## Bulk modulus across crystals of two elements: searching for a target value

To find which of 8 crystals of two elements has a bulk modulus of 287 GPa within 8 GPa, I calculated the bulk modulus for one candidate at a time with BLYP in VASP.

Here are the formation energies of the candidates, taken from calculations done before:

| candidate | formation energy (eV/atom) |
|---|---|
| YB6 (Pm-3m) | -0.4294 |
| TiAl (P4/mmm) | -0.4107 |
| LuB6 (Pm-3m) | -0.3105 |
| MoB2 (P6/mmm) | -0.1593 |
| WB2 (P6/mmm) | 0.0552 |
| YSe (rock salt) | -1.7624 |
| LaB6 (Pm-3m) | -0.5626 |
| YSe (zinc blende) | -1.4989 |

Earlier results for crystals of two elements show that those with a higher formation energy mostly have a higher bulk modulus. That is a useful guide when choosing the next candidate. Starting with YSe (rock salt), the result is 70 GPa. To bring the value up, the next candidate needs a higher formation energy. That is MoB2, with -0.1593 eV/atom, which gives 271 GPa. The linear estimate through the last two runs is a formation energy near -0.0317 eV/atom. The best match left is WB2, with 0.0552 eV/atom, giving 287 GPa. So this crystal is the one, found after three runs.